The task is to find, among 8 films that contain tin, one with an ionisation energy of 4.870 eV within 0.100 eV. Each candidate is calculated in turn with PBE in GPAW. For each candidate, earlier calculations provide the band gap:

| candidate | crystal structure | film | band gap (eV) |
|---|---|---|---|
| SiGe2Sn3C6(010) | Cm | 10.2 Å | 0.6 |
| Ge2SnTe2Se(010) | Cm | 4.2 Å | 0.7 |
| CdSnO3(001) | C2/m | 7.2 Å | 1.3 |
| Na2ZnSnSb2(100) | – | 9 Å, Sn at the surface | 0.3 |
| Rb2SnF6(10-10) | P-3m1 | 5.4 Å | 5.2 |
| LuAuSn(110) | half-Heusler | 4.7 Å | 0.3 |
| SiGeSn2(11-20) | R3m | 4.3 Å, H-capped | 1.8 |
| Si5Sn(11-20) | P3m1 | 8.0 Å, H-capped | 1.2 |

Guide for the choice: in earlier results for films that contain tin, the ionisation energy is mostly higher where the band gap is larger.

Candidate one, Rb2SnF6(10-10), has an ionisation energy of 7.130 eV. The result lies above the target, so SiGeSn2(11-20), whose band gap is smaller at 1.8 eV, is tried. It gives 4.904 eV. Since this result meets the target within the tolerance, this crystal is the answer.